Calculations with PBEsol in Quantum ESPRESSO are made one candidate at a time, to find which of 10 crystals of two elements has a maximum zone-centre phonon frequency without LO shift of 241 cm⁻¹, within 40 cm⁻¹.

Each candidate comes with a known mean atomic mass, shown in the following table.

```
candidate	mean atomic mass (u)
MoN2 (P6_3/mmc)	41.3
NbN (rock salt)	53.5
CdO (rock salt)	64.2
WS3 (ReO3 type)	70.0
LiLa (CsCl type)	72.9
BN (wurtzite)	12.4
TaN (WC type)	97.5
NbRh3 (Cu3Au type)	100.4
KH (rock salt)	20.1
YBi (rock salt)	148.9
```

For crystals of two elements, earlier calculations suggest that the maximum zone-centre phonon frequency without LO shift is mostly lower when the mean atomic mass is higher. The choice of candidates follows that trend.

To begin, LiLa is calculated. Its maximum zone-centre phonon frequency without LO shift is 311 cm⁻¹. Too high, then. Next is TaN, whose mean atomic mass of 97.5 u is higher, and it yields 558 cm⁻¹. Here TaN goes the wrong way, which shows that mean atomic mass is not the whole story. The search continues. Since the value is above the target, YBi follows, its mean atomic mass of 148.9 u being higher. It returns 147 cm⁻¹. Below the target, then. Next in line is NbRh3, chosen for its lower mean atomic mass of 100.4 u, and it gives 222 cm⁻¹. This crystal fits, and the search ends here.